### Effect of biaxial strain in the (0001) plane on the minimum direct gap of Al2O3 (R-3c)

At which biaxial strain in the (0001) plane does the minimum direct gap of Al2O3 (R-3c) reach 6.44 eV, within 0.02 eV? Calculations with PBEsol in VASP answer this. The data set covers -2.25, -1.5, -0.75 and 0 % and no other settings.

We start at 0 %. This gives 6.03 eV. The first run used a setting at one end of the range. Its result was too low. Only settings on one side are left. The next run uses -0.75 % and gives 6.20 eV. A straight line through the last two runs reaches the target at about -1.81 %. The nearest available setting is -1.5 %. It gives 6.33 eV. Drawing a straight line through the last two results puts the target near -2.13 %. The closest setting we can use is -2.25 %. The result is 6.44 eV. That is within the tolerance. In total the search took four runs.